We looked for the strain along [001] under uniaxial stress at which the volume per atom of LuBi (rock salt) comes to 28.47 Å³, allowing a tolerance of 0.02 Å³. Each run used PBEsol in VASP. Calculations are available only at the following settings: -1.5, -1, -0.5 and 0 %.

A first calculation at 0 % yields 28.83 Å³. The value so far is too high. Since stretching a crystal usually gives it more volume, the next setting to try is -0.5 %, which gives 28.71 Å³.

From the last two runs, a linear estimate places the target at about -1.50 %. At -1.5 %, the closest available setting, the result is 28.47 Å³. That is close enough to the target of 28.47 Å³, and the search ends.

Each run discussed above appears in the table below, in the order it was performed.

| strain (%) | volume per atom (Å³) |
|---|---|
| 0 | 28.83 |
| -0.5 | 28.71 |
| -1.5 | 28.47 |